For Ge5Sn3 (Pm), the pressure is sought at which the mean nearest-neighbour distance comes to 2.5023 Å, within 0.0010 Å. Each run is a calculation with GFN1-xTB in tblite 0.8.0. The set of settings at which calculations were possible is limited to 0, 0.5, 1 and 2 GPa.

At 0 GPa, the initial run yields 2.5234 Å.

At this stage the result is too high. It is known that pressure usually brings the atoms closer together, and the search therefore moves to 0.5 GPa. This setting gives 2.5179 Å.

A linear estimate from the last two runs places the target near 1.92 GPa. The closest setting that can be used is 2 GPa, and there the value is 2.5025 Å.

With this result inside the tolerance, the search is complete after three runs.

All of the calculations mentioned in the preceding paragraphs are summarised below in chronological order.

```
pressure (GPa)  mean nearest-neighbour distance (Å)
0                                            2.5234
0.5                                          2.5179
2                                            2.5025
```